### Strain along [0001] under uniaxial stress required for a target density in BiFeO3 (R3c)

Calculations with PET-OMat-S in UPET determine the strain along [0001] under uniaxial stress at which the density of BiFeO3 (R3c) comes to 7.99 g/cm³, within 0.01 g/cm³. Runs are available only at -1.6, -0.8, 0, +0.8 and +1.6 %.

The first run, at 0 %, gives 8.03 g/cm³. It is known that stretching a crystal usually lowers its density. The value so far being too high, +1.6 % was chosen next and gave 7.94 g/cm³.

A linear estimate points to roughly +0.71 %, so the next run is at the nearest setting, +0.8 %. It gives 7.99 g/cm³. This is within the tolerance. The search ends after three runs.